At which biaxial strain in the (100) plane does the density of GaCuSe2 (Pmn2_1) reach 5.80 g/cm³, to within 0.01 g/cm³? Calculations with LDA in VASP answer the question. The available runs cover -1, 0, +1 and +2 % and nothing in between.

A first run at +1 % returns 5.67 g/cm³. It is known that stretching a crystal usually lowers its density. With the current value too low, the search moves to -1 % and obtains 5.80 g/cm³. This result falls inside the tolerance, and the search stops here.